**Selecting among crystals that contain lead by effective electron mass**

Among 13 crystals that contain lead, we look for one with an effective electron mass of 0.683 mₑ, to within 0.030 mₑ. Candidates are calculated one after another with PBE in the unnamed plane-wave code.

Previous calculations supply the band gap for all candidates. They are collected in the following table.

<table>
<tr><th>candidate</th><th>band gap (eV)</th></tr>
<tr><td>Ge2Pb2TeSe3 (Cm)</td><td>0.4</td></tr>
<tr><td>SrMgNb2Pb2O9 (P-3m1)</td><td>2.8</td></tr>
<tr><td>Mg2PbSe2S (P-3m1)</td><td>1.1</td></tr>
<tr><td>MgNb2Pb3O9 (P-3m1)</td><td>2.6</td></tr>
<tr><td>CsPbI2Br (P4/mmm)</td><td>1.5</td></tr>
<tr><td>SrPbCl4 (R-3m)</td><td>4.1</td></tr>
<tr><td>Cs2Pb2IBr5 (I4/mmm)</td><td>1.7</td></tr>
<tr><td>ZnPbS2 (P3m1)</td><td>0.9</td></tr>
<tr><td>Si3PbO8 (Cmmm)</td><td>1.5</td></tr>
<tr><td>Pb2SO5 (C2/m)</td><td>3.2</td></tr>
<tr><td>WPb3BrClO5 (Cmcm)</td><td>2.5</td></tr>
<tr><td>SrPb2Cl6 (I4/mmm)</td><td>2.0</td></tr>
<tr><td>Zn3PbTe2SeS (Cm)</td><td>0.9</td></tr>
</table>

Earlier results for crystals that contain lead show that those with a larger band gap mostly have a larger effective electron mass. This guides the choice of the next candidate. We start with ZnPbS2 and obtain 0.451 mₑ. Below the target: the next choice is CsPbI2Br, with a larger band gap of 1.5 eV, giving 0.184 mₑ. The result for CsPbI2Br moved away from the target, against the rule of thumb. So the band gap is not all that counts, and the search goes on. We are too low, which points to a crystal with a larger band gap. With 2.8 eV, SrMgNb2Pb2O9 fits, and it gives 0.682 mₑ. This crystal is the one sought, and the search ends.